# CaWO3 (cubic perovskite): setting the mean nearest-neighbour distance by pressure

Target: a mean nearest-neighbour distance of 2.1251 Å for CaWO3 (cubic perovskite), within 0.0009 Å. The setting varied is pressure, and each run uses r2SCAN in GPAW 26.7.0. Calculations are restricted to 0, 2, 4 and 6 GPa, with no values in between.

Starting at 0 GPa gives 2.1316 Å. 4 GPa is chosen next because the value is too high and pressure usually brings the atoms closer together. It gives 2.1190 Å. A linear estimate from the last two runs puts the target near 2.1 GPa. The closest setting available, 2 GPa, gives 2.1252 Å. That is close enough to 2.1251 Å, and the search finishes here.